The aim here is to find, among 13 films that contain magnesium, one with an ionisation energy of 6.2 eV to within 0.1 eV. Each candidate is calculated in turn using PBE in VASP 6.6.1.

Each candidate's mean nearest-neighbour distance has been calculated before, and the values are gathered here.

```
candidate          crystal structure    film  mean nearest-neighbour distance (Å)
MgSnN2(11-20)                   P3m1   8.6 Å                                 2.03
MgZnSe2(11-20)                  P3m1   6.2 Å                                 2.47
Mg2CdHgTe4(010)                   Cm  11.7 Å                                 2.80
SrMg2N2(11-20)                 P-3m1   7.3 Å                                 2.19
Mg3SnPb2Se6(010)                C2/m  18.5 Å                                 2.77
BaMgC2O6(11-20)                 R-3m  10.2 Å                                 1.51
MgZn3SeS3(11-20)                 R3m   5.9 Å                                 2.33
MgSe(110)                  rock salt   7.8 Å                                 2.58
MgSnO3(0001)                     R-3   4.8 Å                                 1.95
NaMgAs(001)                   P4/nmm  14.4 Å                                 2.85
MgS(001)                   rock salt  15.7 Å                                 2.58
MgTe(10-10)                 wurtzite  16.0 Å                                 2.77
Mg2ZnHgTe4(11-20)                R3m   6.9 Å                                 2.73
```

The choice is guided by earlier results for films that contain magnesium: those whose mean nearest-neighbour distance is larger mostly have an ionisation energy that is lower.

Starting with BaMgC2O6(11-20), the calculation gives 6.4 eV.

That is too high, so we turn to a crystal with a larger mean nearest-neighbour distance: MgSnN2(11-20), whose mean nearest-neighbour distance is 2.03 Å. It gives 5.0 eV.

With the result below the target, we try MgSnO3(0001), whose mean nearest-neighbour distance of 1.95 Å is smaller. Its result is 5.6 eV.

The search ended without a match. Going by the results so far and the rule that guided the search, the wanted crystal should have a mean nearest-neighbour distance between 1.51 Å and 1.95 Å, but none of the untried candidates falls in that range. The closest result was that of BaMgC2O6(11-20), at 6.4 eV.